### Tuning the surface energy of WGe2 (I4/mmm) by thickness of a film with (101) faces

At what thickness of a film with (101) faces would the surface energy of WGe2 (I4/mmm) reach 1.704 J/m², within 0.004 J/m²? Calculations with PBEsol in the unnamed code were used to find out. Only a fixed set of settings was available for the simulations: 6.1, 9.2, 12.3 and 15.3 Å.

At 15.3 Å, the starting point, the result was 1.694 J/m². The first run had used the setting at one end of the range, and its value came out too low. That left only settings on one side, so the next run used 12.3 Å, which gave 1.703 J/m². That was close enough to 1.704 J/m², and the search ended after two runs.